At which strain along [010] under uniaxial stress does the band gap of Zn3SeS2 (C222) reach 2.013 eV, within 0.002 eV? Calculations with HSE06@PBE in GPAW answer this. These calculations start from structures relaxed with a different method, PBE. Only the values -2.4, -1.2, 0, +1.2 and +2.4 % can be sampled in the calculations.

The search begins at 0 %, which gives 1.967 eV. The value is too low. A second run, at +1.2 %, is needed to see which way to go. It gives 1.914 eV. A linear estimate from the last two runs puts the target near -1.0 %. The closest setting is -1.2 %. It gives 2.008 eV. The last change helped but fell short. At -2.4 %, further along, the result is 2.014 eV. This is within the tolerance of the target. The search ends here. The runs, interpolated, place an exact 2.013 eV at about -2.20 %.

The table below lists all runs in the order in which they were made.

```
strain (%)  band gap (eV)
0                   1.967
1.2                 1.914
-1.2                2.008
-2.4                2.014
```